A search was undertaken among 14 crystals that contain indium for a minimum direct gap of 0.610 eV, within 0.050 eV. Candidates are treated individually, with PBEsol in VASP 6.6.1.

Earlier calculations provide the formation energy for every candidate, as set out in the following table.

| candidate | formation energy (eV/atom) |
|---|---|
| AlGa4InAs2P4 (Cm) | −0.353 |
| AlGa2InAs4 (I-42m) | −0.305 |
| Ga3In2As4P (I-4m2) | −0.253 |
| LuScInN3 (I4mm) | −1.259 |
| In6AsP5 (P3m1) | −0.197 |
| ScIn3Cd2O8 (R-3m) | −1.860 |
| ScIn3B2N6 (Cm) | −0.282 |
| In2CdGeO6 (R3) | −1.579 |
| Cs2LiInBr6 (P4/mmm) | −1.479 |
| Ga5InAs6 (Cm) | −0.272 |
| KIn3P2Te2 (P-4m2) | −0.345 |
| In3AsP2 (Pmm2) | −0.194 |
| InGe3H3O6 (R3m) | −1.025 |
| Ga2InN3 (I-4m2) | −0.380 |

Among crystals that contain indium, earlier results indicate that a higher formation energy mostly goes with a smaller minimum direct gap. The selection of candidates is guided accordingly.

The search started from In2CdGeO6, for which the calculated minimum direct gap is 1.170 eV. Because the result is too high, a candidate with a higher formation energy followed, namely InGe3H3O6 with −1.025 eV/atom. The calculated value is 2.387 eV. Against expectation, the value for InGe3H3O6 lies further from the target, so the formation energy cannot account for everything. The search is continued nonetheless. Since the value exceeds the target, the next candidate was chosen with a higher formation energy. This is In6AsP5, at −0.197 eV/atom, and the result was 0.264 eV. A straight line through the last two results places the target at a formation energy of about −0.332 eV/atom. Of the remaining candidates, KIn3P2Te2 comes nearest, at −0.345 eV/atom, and it gave 0.366 eV. Because the result is too low, a candidate with a lower formation energy followed, namely Ga2InN3 with −0.380 eV/atom. The calculated value is 0.659 eV. This crystal is therefore the one sought, and the search is concluded after five runs.